Using r2SCAN in VASP, we look for the pressure at which Au3Ge (Fm-3m) has a density of 16.876 g/cm³, give or take 0.070 g/cm³. The available settings are 0, 5, 10 and 15 GPa. Calculations at any other setting cannot be requested.

The first run, at 0 GPa, gives 15.418 g/cm³. So far the result is too low, and pressure raises the density. The search therefore moves to 10 GPa, on the side that corrects this, and obtains 16.467 g/cm³.

Drawing a straight line through the last two results, we expect the target near 13.9 GPa. We run the closest available setting, 15 GPa, and get 16.904 g/cm³. The result is within the tolerance, which ends the search.